Using PBEsol in the unnamed code, we will search for the strain along [100] under uniaxial stress at which the volume per atom of Ni3Sn4 (C2/m) comes to 17.37 Å³, allowing a deviation of 0.01 Å³. For this question, the allowed settings are -3.6, -2.4, -1.2 and 0 %. A run at any other setting is not possible.

As a first run, we take 0 %. This gives 17.46 Å³. So far the value is too high. Since stretching a crystal usually gives it more volume, the next setting should lie on the side this points to, so we try −2.4 %. It gives 17.28 Å³. Using a straight line through the two latest results, the estimate is about −1.2 %. The closest setting we can use is −1.2 %, and it yields 17.37 Å³. This result is close enough to the target of 17.37 Å³, and the search stops here after three runs.

Below, each run from the steps above appears once, in the same order as in the text.

| strain (%) | volume per atom (Å³) |
|---|---|
| 0 | 17.46 |
| −2.4 | 17.28 |
| −1.2 | 17.37 |